### Screening of crystals that contain aluminium for a set formation energy

PBEsol calculations in VASP are run one candidate at a time to find which of 9 crystals that contain aluminium has a formation energy of -1.15 eV/atom, within 0.09 eV/atom. Earlier calculations give the volume per atom for each candidate, as listed below.

```
candidate    structure  volume per atom (Å³)
LaAlAu2O4         C2/m                  14.7
AlIn4As4N           Cm                  23.5
YbGdAl2O6        P-3m1                  11.6
Al2GaInO6           R3                   9.8
AlGaPt            R-3m                  17.2
Al3Ga2In3P8         Cm                  22.1
Al3Bi2As          P3m1                  28.8
Li2Al3AgTe6       P31m                  26.1
Al3AsP2          I-4m2                  21.2
```

Guiding the choice here is a trend from earlier results for crystals that contain aluminium, in which a larger volume per atom mostly comes with a higher formation energy.

The search begins with LaAlAu2O4, which gives -1.93 eV/atom. Al3AsP2 follows, as its volume per atom of 21.2 Å³ is larger and the last result was too low. The result is -0.52 eV/atom. A straight line through the last two results puts the target at a volume per atom of about 18.3 Å³. Of those left, AlGaPt comes nearest (17.2 Å³), and it gives -0.74 eV/atom. After three runs, no crystal matching the target of -1.15 eV/atom was found. The results and the search rule place the required volume per atom between 14.7 Å³ and 17.2 Å³. No remaining candidate lies in this interval. Closest so far: AlGaPt, with -0.74 eV/atom.